Determination of the biaxial strain in the (100) plane yielding a specified density for Ti2N2O (Cmc2_1)

For Ti2N2O (Cmc2_1), the biaxial strain in the (100) plane that brings the density to 2.96 g/cm³ within 0.01 g/cm³ was sought through calculations with PBEsol in VASP. The settings available for the runs are limited to -3, -2, -1 and 0 %.

Initially, a value of 2.88 g/cm³ was obtained at -1 %.
Because stretching a crystal usually lowers its density, a value that is too low indicates on which side the next setting should lie. Accordingly, -3 % was tried, with a result of 2.96 g/cm³.
As this falls within the tolerance, no further settings were examined.